Which biaxial strain in the (001) plane gives VW (Cmmm) a density of 12.97 g/cm³, within 0.03 g/cm³? To find out, we ran PBE calculations in CP2K at several settings. We were able to run the calculations at -2, -1, 0, +1 and +2 %, and at no other settings.

The initial setting is -1 %, and it gives 13.34 g/cm³. Because stretching a crystal usually lowers its density, a result that is too high tells us which side of the range to try next. We therefore choose +1 % and obtain 13.09 g/cm³. From a straight line through the latest two values, the target falls at roughly +2.0 %. Running the nearest setting, +2 %, gives 12.96 g/cm³. This is within the tolerance, and the search ends with three runs in total.